## Finding the biaxial strain in the (0001) plane that gives a target strain normal to the plane for SiGe3Sn2 (P3m1)

Question: at what biaxial strain in the (0001) plane does the strain normal to the plane of SiGe3Sn2 (P3m1) reach -1.051 %, within 0.100 %? I answered this with GFN1-xTB calculations in tblite 0.8.0. The setting can only take the values -1.5, -0.75, +0.75 and +1.5 %.

The initial calculation at -0.75 % gives 0.532 %. The value so far is too high. Since a crystal that is stretched in a plane usually gets thinner across it, the next setting to try is +0.75 %, which gives -0.500 %. A straight line through the last two runs hits the target at about +1.55 %. The nearest available setting is +1.5 %, which gives -1.053 %. This meets the target within the tolerance. Total: three runs.